A worked search: matching a target Debye temperature among crystals that contain phosphorus

Here we search 8 crystals that contain phosphorus for one with a Debye temperature of 633.1 K, with a tolerance of 10.0 K. Each step is a SevenNet-l3i5 calculation in SevenNet for a single candidate.

Each candidate's mean atomic mass is known in advance and appears in the table.

| candidate | mean atomic mass (u) |
|---|---|
| MnFeCo2P2 (Pmn2_1) | 48.4 |
| AgSi2P3 (Cm) | 42.8 |
| AlInAsP (P3m1) | 61.9 |
| Ru2SiP (Pmc2_1) | 65.3 |
| BP (zinc blende) | 20.9 |
| Cd4Si3GeAs4P4 (P1) | 64.4 |
| TaNbP2 (Pmma) | 84.0 |
| Al3P3N8 (P-6) | 20.4 |

Among crystals that contain phosphorus, earlier results show that the Debye temperature is mostly lower when the mean atomic mass is higher. This guides our choice of candidate. First up is Cd4Si3GeAs4P4, for which we obtain 261.2 K. We are below the target, so we go to Al3P3N8, whose mean atomic mass of 20.4 u is lower. This gives 796.8 K. The result is above the target. Following the rule of thumb, we move to a higher mean atomic mass and choose AgSi2P3 (42.8 u), which gives 328.9 K. A linear estimate from the last two results suggests a mean atomic mass of about 28.2 u. Among the crystals still left, BP is nearest, at 20.9 u. Its result is 630.7 K. This lies within the tolerance, so the search ends with this crystal.